# Looking through crystals that contain beryllium for the required volume per atom

The task is to find, among 11 crystals that contain beryllium, a crystal whose volume per atom is 30.61 Å³ to within 0.80 Å³. Each candidate is calculated separately using the unnamed code with PBE.

For every candidate I already have the mean atomic mass, given in this table.

| candidate | mean atomic mass (u) |
|---|---|
| MgZnBeCdTe4 (P1) | 90.19 |
| BeTe4 (R3m) | 103.88 |
| NaBe3 (Cmmm) | 12.51 |
| Be3Cd (I4/mmm) | 34.86 |
| Mg3Be (I4/mmm) | 20.48 |
| Be2Tl (I4/mcm) | 74.13 |
| ZnBe4Se (Immm) | 30.07 |
| Be3S5 (R-3m) | 23.42 |
| Be2B3 (P-3m1) | 10.09 |
| Lu3BeH3 (Pm-3m) | 76.71 |
| BeCd2Te3 (P4/mmm) | 102.77 |

Earlier results for crystals that contain beryllium indicate that the volume per atom tends to be larger when the mean atomic mass is higher, so I chose candidates with this in mind. The first candidate is BeCd2Te3, with a volume per atom of 43.42 Å³. The value is above the target. I therefore chose Be2Tl, with its lower mean atomic mass of 74.13 u, and got 15.70 Å³. A straight line through the last two results puts the target at a mean atomic mass of about 89.53 u. Of the remaining candidates, MgZnBeCdTe4 comes nearest (90.19 u), and it gives 30.32 Å³. This crystal meets the target of 30.61 Å³, and I stopped the search here.